# Finding a set density among crystals of four elements

Which of 12 crystals of four elements has a density of 5.6 g/cm³, within 0.1 g/cm³? Runs with revPBE in SIESTA test one candidate at a time. For every candidate, the mean atomic mass is known in advance. It is listed below.

```
candidate           mean atomic mass (u)
ZrHfNbN3 (Imm2)                    67.44
RbLiTa2O6 (Amm2)                   55.03
LiY3Cd2Pd2 (R-3m)                  88.91
SrCaTi2O6 (P4/mmm)                 31.94
LuTa2AlO8 (P2)                     57.65
Sr3Hf2TaO9 (P-3m1)                 62.99
Sr2ZnPdSi6 (Cm)                    51.55
Lu2TaAsO8 (Cm)                     61.15
In2SiGeO7 (Cm)                     40.21
AlIn4As2N3 (R3m)                   67.81
Ca2HfSnO6 (Fm-3m)                  47.34
Ba2ZrNbO6 (P4/mmm)                 55.48
```

The choice uses a trend seen before in crystals of four elements. Crystals of this kind with a higher mean atomic mass mostly have a higher density.

1. Start with ZrHfNbN3. The run gives 9.5 g/cm³.
2. This is too high. The next choice is SrCaTi2O6, whose mean atomic mass is lower, at 31.94 u. It gives 4.3 g/cm³.
3. A straight line through the last two results puts the target at a mean atomic mass of about 40.81 u. Of the candidates left, In2SiGeO7 comes nearest with 40.21 u, and it gives 5.0 g/cm³.
4. A linear estimate places the target near a mean atomic mass of 47.30 u. The next candidate is Ca2HfSnO6 (47.34 u), the closest of those remaining, with a result of 5.6 g/cm³.

This crystal is the one sought. The search ends.